The question addressed is which of 8 zirconium-doped crystals has a maximum gap near the Fermi level of 0.427 eV, within 0.020 eV. The maximum gap near the Fermi level is calculated one candidate at a time with PBE+D3(BJ) in VASP.

Below, the candidates are listed together with their change in volume per atom, known from earlier calculations.

| candidate | crystal structure | defect | change in volume (%) |
|---|---|---|---|
| KNbCl6 | P2_1 | Zr-doped, cell of 32 atoms | 0.603 |
| HfSnSeS3 | P3m1 | Zr-doped, cell of 24 atoms | 0.083 |
| HfSnS4 | P-3m1 | Zr-doped, cell of 24 atoms | 0.113 |
| Hf3SeS5 | P3m1 | Zr-doped, cell of 36 atoms | 0.069 |
| Bi2Sb2Te3Se3 | R3m | Zr-doped, cell of 30 atoms | -0.763 |
| HfIN | R-3m | Zr-doped, cell of 24 atoms | 0.279 |
| HfSe2 | CdI2 type | Zr-doped, cell of 27 atoms | 0.072 |
| Bi3SbTe6 | Cm | Zr-doped, cell of 30 atoms | -1.010 |

For zirconium-doped crystals, it is known from earlier results that a larger change in volume per atom mostly goes with a larger maximum gap near the Fermi level. Candidates are chosen with this in mind. A first calculation was made for Zr-doped KNbCl6, giving 2.095 eV. That is too high, so the next candidate should have a smaller change in volume per atom: Zr-doped Bi2Sb2Te3Se3, with a change in volume per atom of -0.763 %. It gives 0.365 eV. The value is too low. The search moves to a larger change in volume per atom. For Zr-doped Hf3SeS5, with 0.069 %, the result is 0.423 eV. This crystal is therefore taken to be the one sought, and the search is concluded after three runs.